# Tuning the density of Ni4Si3Ge (P2_1) by pressure

Using VASP with r2SCAN, I looked for the pressure at which the density of Ni4Si3Ge (P2_1) came to 6.853 g/cm³, allowing a deviation of 0.010 g/cm³. I was limited to runs at 0, 2, 4, 6 and 8 GPa, so no intermediate settings were tried.

Starting at 0 GPa, I got 6.637 g/cm³.
The result so far was too low, and pressure raises the density. That pointed to 4 GPa as the next setting, which gave 6.785 g/cm³.
From a linear estimate based on the last two runs, the target lay at about 5.8 GPa. I used 6 GPa, the nearest setting available, and got 6.855 g/cm³.
That matched the target of 6.853 g/cm³ within the tolerance, so I stopped.